The question was at which strain along [100] under uniaxial stress the density of SiGeO4 (Cmmm) would reach 5.211 g/cm³, within 0.006 g/cm³. Calculations with PBE+D3 in CP2K were used to answer it. No settings other than -1.6, -0.8, 0, +0.8 and +1.6 % could be used for the runs.

Starting at -0.8 %, the calculation gave 5.181 g/cm³.

The current result was too low. As stretching a crystal usually lowers its density, the setting was moved to -1.6 %, where the value came out at 5.213 g/cm³.

The result was therefore close enough to the target of 5.211 g/cm³, and no further runs were made.